**Selecting from sheets that contain tellurium by effective electron mass**

Calculations with LDA in CP2K 2026.2, done for one candidate at a time, are used to find which of 9 sheets that contain tellurium has an effective electron mass of 0.18 mₑ, within 0.02 mₑ. The crystal structures were relaxed with r2SCAN+D3(BJ) before these calculations. Earlier calculations give the following values of band gap for the candidates.

| candidate | form | band gap (eV) |
|---|---|---|
| Mo2TeS3 | single layer | 1.5 |
| BiSb5Te9 | 2 layers | 0.5 |
| Bi2Te3 | 2 layers | 0.6 |
| MoTeS | single layer | 0.9 |
| GeBiTe3 | 4 layers | 0.4 |
| GaTe | 2 layers | 1.3 |
| Bi3SbTe6 | single layer | 0.8 |
| In4TeSeS2 | single layer | 1.1 |
| Ga2TeSe | 3 layers | 0.5 |

For sheets that contain tellurium, earlier results point to a trend: a larger band gap mostly comes with a larger effective electron mass. The choice of candidates follows it.

A first calculation, for GaTe, yields an effective electron mass of 0.24 mₑ. This is too high, so a crystal with a smaller band gap comes next: In4TeSeS2, whose band gap is 1.1 eV. It gives 0.19 mₑ. Since the result falls within the tolerance of the target, this crystal is the answer and the search ends.